To find which of 14 crystals with the rock-salt structure has a lattice parameter a of 6.004 Å within 0.050 Å, candidates are calculated one at a time with MACE-MPA-0 in MACE. Already available for all candidates is the mean atomic mass, listed here:

| candidate | mean atomic mass (u) |
|---|---|
| SnS | 75 |
| CaO | 28 |
| NbP | 62 |
| BeSe | 44 |
| SnAs | 97 |
| ScBi | 127 |
| NiSb | 90 |
| GaAs | 72 |
| TiAs | 61 |
| HgTe | 164 |
| GeTe | 100 |
| LiCl | 21 |
| AsTe | 101 |
| ScAs | 60 |

Among crystals with the rock-salt structure, a higher mean atomic mass has mostly gone with a larger lattice parameter a in earlier results, and the search uses this as a guide.

For the first candidate, TiAs, the result is 5.136 Å. The value falls short of the target. Next is ScBi, which has a higher mean atomic mass (127 u), and it gives 6.022 Å. That matches the target of 6.004 Å, and the search stops with this crystal.